### Which pressure gives the wanted lattice parameter b for Co4PdPt3 (Pmmm)

The task is to find the pressure at which the lattice parameter b of Co4PdPt3 (Pmmm) reaches 5.224 Å, within 0.005 Å. Calculations with PBEsol in VASP 6.6.1 answer it. Only 0, 4, 8, 12 and 16 GPa can be used. Other settings are not available for runs.

The search starts at 0 GPa. The result is 5.299 Å. The value so far is too high. It is known that pressure usually shortens the lattice parameters. The next setting is therefore 8 GPa. It gives 5.249 Å. The last two runs define a straight line. It meets the target near 12.0 GPa. The run is made at 12 GPa, the nearest setting, and gives 5.227 Å. The result meets the target of 5.224 Å within the tolerance. The search stops after three runs.

The following table gathers every run from the text. Each appears in the order it was made.

```
pressure (GPa)  b (Å)
0               5.299
8               5.249
12              5.227
```